# Searching crystals of three elements for a crystal with a chosen shear modulus

This search aims to find which of 12 crystals of three elements reaches a shear modulus of 74.8 GPa, to within 4.0 GPa. The calculations use r2SCAN in the unnamed plane-wave code, one crystal after another. Earlier calculations already provide the volume per atom of each candidate, listed in the table below.

```
candidate          volume per atom (Å³)
HfZn2Ga (P4/mmm)                 15.995
Ti2Ni3S2 (R-3m)                  13.425
YGa2N3 (P-3m1)                   11.112
HfGeO4 (Cmmm)                    10.952
GaIn5N6 (P31m)                   14.801
Al4Ni3Ag (P4/mmm)                12.770
VMoC (P3m1)                      11.615
MgMnF6 (Fm-3m)                   13.443
LaY4N5 (R-3m)                    15.408
Ta2NbN3 (R32)                    10.799
ScInO3 (R32)                     12.244
Al2NiS4 (C2/m)                   16.621
```

The choice is guided by a trend seen in earlier results for crystals of three elements: those with a larger volume per atom mostly have a lower shear modulus.

For Ti2Ni3S2, the first crystal tried, the result is 58.4 GPa.

Since the value is below the target, the search moves to a crystal with a smaller volume per atom, namely ScInO3 (12.244 Å³), which gives 75.5 GPa.

That falls inside the tolerance, so this is the crystal the search set out to find.